A search was made among 9 crystals of four elements for a minimum direct gap of 4.111 eV, within 0.080 eV, with each candidate calculated in turn using PBE0@PBE in GPAW. Before these calculations, the structures were relaxed with rev-vdW-DF2.

The table below gives the known mean atomic mass of each candidate.

```
candidate,structure,mean atomic mass (u)
PbHClO,C2/m,65
HgWSO6,P-42_1m,57
WSiAs2O8,Pm,41
CdSnI3Br,Cm,115
WMoTe3S,Pmc2_1,116
HgAsI2N,Amm2,109
W3MoSe3S5,Pm,87
Mg2CdPbO4,P4mm,54
Zn5Sn3TeSe7,Pm,85
```

Among crystals of four elements, a higher mean atomic mass had been found mostly to go with a smaller minimum direct gap in earlier results. The search made use of this trend.

W3MoSe3S5 was calculated first, and its minimum direct gap was found to be 2.460 eV.

To raise the result, a candidate with a lower mean atomic mass was selected, namely WSiAs2O8 (41 u). It gave 4.477 eV.

By a linear estimate from the two latest results, the target corresponds to a mean atomic mass of about 49 u. The closest remaining candidate, Mg2CdPbO4 at 54 u, yielded 2.900 eV.

After three runs, the search was closed without a result. The rule that guided it, applied to the values already obtained, called for a mean atomic mass between 41 u and 54 u. No candidate that remained untried fell within these bounds, and the nearest value found was 4.477 eV, for WSiAs2O8.